For PbTiO3 (P4mm), the question is which strain along [001] under uniaxial stress brings the density to 6.948 g/cm³, within 0.008 g/cm³. This is answered by calculations with SevenNet-l3i5 in SevenNet 0.13.0. Runs are limited to 0, +1.2, +2.4 and +3.6 %, and no intermediate settings are available.

The first run, at 0 %, gives 7.116 g/cm³. Physically, stretching a crystal usually lowers its density. As the value so far is too high, the next run was made with +1.2 %, which yields 7.061 g/cm³.

A straight line through the last two runs reaches the target at about +3.7 %. The nearest available setting is +3.6 %, which gives 6.950 g/cm³. This lies within the tolerance, and the search is complete after three runs in total.